Using VASP with PBE, we calculate the maximum zone-centre phonon frequency without LO shift of one candidate at a time until one of the 8 crystals that contain beryllium comes within 10 cm⁻¹ of 542 cm⁻¹. The mean atomic mass of all candidates is known beforehand and is given in the table.

| candidate | structure | mean atomic mass (u) |
|---|---|---|
| ZnBeSe2 | I-42d | 58 |
| Zn2BeTeS2 | Imm2 | 55 |
| BeGa2O4 | P2_1/m | 30 |
| ZnBeO2 | I-42d | 27 |
| ZnBe5 | P6/mmm | 18 |
| BeF2 | rutile | 16 |
| Be2Cd2TeSe3 | Pmm2 | 76 |
| MgBe3O4 | Cm | 14 |

Earlier results for crystals that contain beryllium suggest a trend: a higher mean atomic mass usually comes with a lower maximum zone-centre phonon frequency without LO shift. The choice of candidates follows this trend.

For BeGa2O4, our first candidate, the calculation gives 815 cm⁻¹. To bring the result down, we pick a crystal with a higher mean atomic mass, namely ZnBeSe2 at 58 u. The calculation gives 501 cm⁻¹. Drawing a straight line through the two latest results, we expect the target at a mean atomic mass of about 54 u. We take Zn2BeTeS2, at 55 u, and obtain 504 cm⁻¹. After three runs, the search ends without a match. The results so far, together with the rule that guided the search, place the wanted crystal at a mean atomic mass between 30 u and 55 u, but none of the untried candidates falls in that range. The closest result was that of Zn2BeTeS2, at 504 cm⁻¹.